# Locating a crystal with a given density among crystals that contain sulfur

We search 11 crystals that contain sulfur for a density of 5.6 g/cm³, with a tolerance of 0.1 g/cm³, calculating one candidate at a time with PBEsol in GPAW.

The following table gives the known mean atomic mass for each candidate.

| candidate | structure | mean atomic mass (u) |
|---|---|---|
| Mg2PbSe2S | Cmc2_1 | 74.30 |
| Ga3InCd2S8 | C2 | 57.52 |
| ZnSiCS | R3m | 34.38 |
| Li2WGeS6 | R3 | 46.27 |
| NbCr2AlS6 | R3 | 41.62 |
| AuBiS4 | P2/m | 89.03 |
| ZrHf2SnS8 | I-42m | 68.62 |
| Cu3BiS4 | P-43m | 65.98 |
| CuPtS2 | P4/mmm | 80.69 |
| TaNbCu6S8 | P-42m | 56.98 |
| CdAu2SiS4 | I-42m | 82.83 |

Previous work on crystals that contain sulfur shows that a higher mean atomic mass mostly comes with a higher density, which gives us a sensible order in which to try the candidates. We start with CuPtS2. Its density is calculated to be 9.0 g/cm³. The result is above the target, so we move to a crystal with a lower mean atomic mass. We choose NbCr2AlS6 (41.62 u), which gives 4.1 g/cm³. The last two results, joined by a straight line, point to a mean atomic mass near 53.58 u. We therefore try TaNbCu6S8 (56.98 u), the nearest remaining candidate, and obtain 4.7 g/cm³. Since the value is too low, we try ZrHf2SnS8, whose mean atomic mass is higher at 68.62 u. The result is 5.6 g/cm³. The target of 5.6 g/cm³ is met within the tolerance, so this is the crystal we wanted.